## Strain along [0001] under uniaxial stress as a means of fixing the volume per atom of ZrTa2C3 (P-3m1)

For ZrTa2C3 (P-3m1), the strain along [0001] under uniaxial stress is sought that gives a volume per atom of 11.77 Å³, with a tolerance of 0.01 Å³. All runs use r2SCAN+SOC in the unnamed plane-wave code. Only the settings 0, +0.8, +1.6 and +2.4 % are available for the calculations.

An initial run at 0 % returns 11.67 Å³. The current result is too low. It is known that stretching a crystal usually gives it more volume, so the search moves to +0.8 %, where the value is 11.72 Å³. Estimate (straight line through the last two runs): about +1.60 %. Next run at +1.6 %, nearest available. Result: 11.77 Å³. This is within the tolerance, and the search ends.

For reference, the complete set of runs is given below in the order of execution.

```
strain (%)  volume per atom (Å³)
0                          11.67
0.8                        11.72
1.6                        11.77
```